The aim is to find the strain along [100] under uniaxial stress at which AlInCu (Amm2) has a volume per atom of 17.68 Å³, within 0.01 Å³. The runs use PBE in GPAW 26.7.0. The possible settings are 0, +0.5, +1 and +1.5 %. Values between them were not calculated.

The first run, at 0 %, gives 17.65 Å³. The last result was too low. In general, stretching a crystal usually gives it more volume. This led to +0.5 % as the next setting, with a result of 17.68 Å³. This is within the tolerance, and the search ended.